This search determines the pressure that gives H4C4NO (C2/c) a band gap of 2.38 eV within 0.01 eV. Each run is an r2SCAN+D4 calculation in VASP 6.6.1. Results can be obtained for 0, 1.5, 3 and 4.5 GPa, and for no setting in between or beyond.

Starting at 0 GPa, the result is 2.65 eV.

The first run used the setting at one end of the range. Its value was too high. Only settings on one side are left, so 1.5 GPa is next. It gives 2.53 eV.

A linear estimate based on the last two runs gives roughly 3.4 GPa. The next run uses 3 GPa, nearest to that, and yields 2.45 eV.

From a straight line through the two latest points, the target lies at about 4.3 GPa. At 4.5 GPa, the nearest setting, the result is 2.38 eV.

This meets the target within the tolerance. The search ends after four runs.